Finding the biaxial strain in the (0001) plane that gives LiAlPI (P6_3mc) a chosen strain normal to the plane

The biaxial strain in the (0001) plane is varied until the strain normal to the plane of LiAlPI (P6_3mc) comes to 0.4 %, within 0.1 %. The runs use PBEsol in VASP 6.6.1. Only -2, -1, +1 and +2 % are possible as settings for the runs.

At +1 %, the first value is -0.4 %. So far the result is too low. It is known that a crystal that is stretched in a plane usually gets thinner across it. This points to -1 % as the next setting, which gives 0.4 %. This result is close enough to the target, so no further run is needed.